**Searching crystals that contain chlorine for a given band gap**

Among 13 crystals that contain chlorine, I looked for one with a band gap of 8.6 eV to within 0.2 eV, running PBE0@PBE in GPAW 26.7.0 on one candidate after the other. Before these calculations, the structures had been relaxed with PBEsol.

The table below gives the known mean atomic mass of each candidate.

<table>
<tr><th>candidate</th><th>structure</th><th>mean atomic mass (u)</th></tr>
<tr><td>CsCl</td><td>rock salt</td><td>84</td></tr>
<tr><td>Cs2CdPbCl6</td><td>Fm-3m</td><td>80</td></tr>
<tr><td>Cs3LuBr3Cl3</td><td>R3m</td><td>92</td></tr>
<tr><td>AgBiSCl2</td><td>Cmcm</td><td>84</td></tr>
<tr><td>RbLaAsCl</td><td>R3m</td><td>84</td></tr>
<tr><td>KCl</td><td>rock salt</td><td>37</td></tr>
<tr><td>LiCl</td><td>rock salt</td><td>21</td></tr>
<tr><td>ZnCl2</td><td>Pna2_1</td><td>45</td></tr>
<tr><td>NaCl</td><td>rock salt</td><td>29</td></tr>
<tr><td>AgBi2S3Cl</td><td>P2_1/m</td><td>94</td></tr>
<tr><td>K2Ca2BrCl5</td><td>Cmmm</td><td>42</td></tr>
<tr><td>RbCl</td><td>rock salt</td><td>60</td></tr>
<tr><td>SrClF</td><td>P4/nmm</td><td>47</td></tr>
</table>

The choice follows a trend seen in earlier results for crystals that contain chlorine: those with a higher mean atomic mass mostly have a smaller band gap. The search begins with AgBiSCl2, which gives 2.9 eV. Too low. The next candidate is LiCl, whose mean atomic mass is lower at 21 u, and it gives 8.7 eV. The value is acceptably close to 8.6 eV, which makes this crystal the answer.